The task is to find, among 11 crystals of three elements, one whose elastic constant C11 is 173.99 GPa, within 20.00 GPa. I calculate candidates one by one with PBEsol in Quantum ESPRESSO. The mean nearest-neighbour distance of each candidate is known from earlier calculations and appears in the table below.

```
candidate,structure,mean nearest-neighbour distance (Å)
Al2SbP,P-4m2,2.47
Ti2AlCu,P4/mmm,2.69
MgCd2F6,P-3m1,2.20
Mg3ZnO4,P4/mmm,2.10
ZrHfC2,P4/mmm,2.32
NaLiBr2,P4/mmm,2.85
NbCo2Ir,P4/mmm,2.61
RbLiSe,P4/nmm,2.90
HfNbN2,P4/mmm,2.22
MgCuO2,P-4m2,1.95
CaHg2Sb2,P-3m1,2.92
```

Earlier results for crystals of three elements show that those with a larger mean nearest-neighbour distance mostly have a lower elastic constant C11, and I use that to guide the choice.

1. I start with HfNbN2, which gives 518.33 GPa.
2. That is too high, so I take a crystal with a larger mean nearest-neighbour distance next: RbLiSe, whose mean nearest-neighbour distance is 2.90 Å. It gives 47.24 GPa.
3. A straight line through the last two results puts the target at a mean nearest-neighbour distance of about 2.72 Å. Of the crystals left, Ti2AlCu comes nearest (2.69 Å), and it gives 182.66 GPa.

It falls within the tolerance, so this crystal is the one, found after three runs.